For MnSiN2 (Pna2_1), the biaxial strain in the (001) plane is sought at which the minimum direct gap equals 2.647 eV to within 0.005 eV. Each run uses r2SCAN in the unnamed plane-wave code. Before these calculations, all structures had been relaxed with PBEsol. Calculations are available only at 0, +1.2, +2.4 and +3.6 %.

The search begins at 0 %, with a result of 2.672 eV. Settings on only one side remain after the first run, at an extreme setting, returned a value that is too high. Running +2.4 % next gives 2.614 eV. The last two runs, joined by a straight line, point to about +1.0 %. At +1.2 %, the nearest available setting, the result is 2.648 eV. The result lies within the tolerance, so the search stops here.